The task is to find the pressure that brings the change in volume per atom of Ni2HgSi (P4/mmm) to -8.8 %, within 0.3 %, with PBE calculations in VASP. Calculations are available only at 4, 8, 12 and 16 GPa.

A first calculation at 8 GPa gives -5.0 %.

With the value too high and only one run so far, a second run at 16 GPa is needed. It yields -8.8 %. This falls within the tolerance, which concludes the search.